### Setting the strain normal to the plane of Ga8AsP7 (R3) through the biaxial strain in the (0001) plane

We search for the biaxial strain in the (0001) plane that brings the strain normal to the plane of Ga8AsP7 (R3) to 1.1 % ± 0.1 %. All runs use PBEsol in VASP. The choice of setting is limited to -2, -1, +1 and +2 %.

A first calculation at +2 % yields −1.0 %. So far the value is too low. We know that a crystal that is stretched in a plane usually gets thinner across it. The search therefore moves to +1 % and obtains −0.5 %. Drawing a straight line through the last two results gives about −2.2 %. At −2 %, the nearest setting, the result is 1.1 %. The target is met within the tolerance, and the search is complete.

Table of all runs, in the order carried out:

| strain (%) | normal strain (%) |
|---|---|
| 2 | −1.0 |
| 1 | −0.5 |
| −2 | 1.1 |